# Picking a crystal by electron affinity from films that contain oxygen

I look among 14 films that contain oxygen for one with an electron affinity of 6.125 eV, to within 0.200 eV. Each candidate is calculated in turn with PBE+D3(BJ) in SIESTA. The geometries come from an earlier relaxation with PBEsol.

Table of band gap for the candidates, taken from earlier calculations:

| candidate | crystal structure | film | band gap (eV) |
|---|---|---|---|
| La2S2O(010) | Pnma | 4.1 Å | 2.6 |
| MgZn2CdO4(010) | Cm | 6.6 Å | 1.6 |
| GeO2(001) | P4_12_12 | 7.2 Å | 2.3 |
| SiO2(001) | P4_12_12 | 7.0 Å | 3.7 |
| Si3GeO8(001) | Immm | 9.1 Å | 2.1 |
| ZnSb2O6(001) | P4_2/mnm | 18.7 Å | 0.6 |
| GeSnO4(100) | Cmmm | 9.7 Å | 0.6 |
| GaInO3(10-10) | P6_3/mmc | 5.8 Å | 1.4 |
| MgSn2O5(001) | Cmcm | 10.2 Å | 0.9 |
| Bi2SeO2(101) | I4/mmm | 7.4 Å | 1.7 |
| Ba2CaB2O6(100) | C2/m | 4.2 Å | 2.5 |
| ZnSnO3(001) | C2/m | 5.9 Å | 2.0 |
| LiAlO2(11-20) | R-3m | 5.6 Å | 3.6 |
| SnO2(0001) | P3_121 | 10.4 Å | 1.8 |

Earlier results for films that contain oxygen show that those with a larger band gap mostly have a smaller electron affinity. I use this to choose the next candidate.

I begin with LiAlO2(11-20) and get 2.393 eV. Since the value is too low, I pick MgZn2CdO4(010), whose band gap is smaller at 1.6 eV. Result: 4.176 eV. Too low. I switch to a smaller band gap, choosing ZnSb2O6(001) at 0.6 eV: 6.217 eV. It matches 6.125 eV within the tolerance, so this is the crystal I wanted.